Adjustment of biaxial strain in the (11-20) plane to reach a prescribed volume per atom for GaAlP2 (R3m)

Sought is the biaxial strain in the (11-20) plane at which GaAlP2 (R3m) has a volume per atom of 21.4 Å³, within 0.1 Å³. Calculations with MACE-MPA-0 in MACE are used. Calculations can be carried out only at 0, +1, +2 and +3 %.

A first run is made at 0 %, giving 20.8 Å³. It is known that stretching a crystal usually gives it more volume. With the current value too low, +1 % was therefore chosen next, and 21.1 Å³ was obtained. The linear estimate based on the last two runs is +2.0 %. Taking the nearest available setting, +2 %, yields 21.4 Å³. This result lies within the tolerance of the target value, so no further runs were made.